This part of the data set records a search for the biaxial strain in the (001) plane that brings the minimum direct gap of LaSF (P4/nmm) to 1.241 eV, to within 0.010 eV, using calculations with LDA in CP2K 2026.2. The settings available for runs are -1.5, 0, +1.5 and +3 %, and each run uses exactly one of them.

The search begins at +3 %, where the result is 1.349 eV. The search began at one end of the settings, where the result turned out too high. Only one direction was left open after that, and the following run, at 0 %, gave 1.153 eV. According to a linear estimate based on the last two runs, the target is reached at about +1.3 %. The nearest available setting is +1.5 %, where the result is 1.247 eV. The value of 1.247 eV obtained at +1.5 % meets the target, so the search stops here after three runs.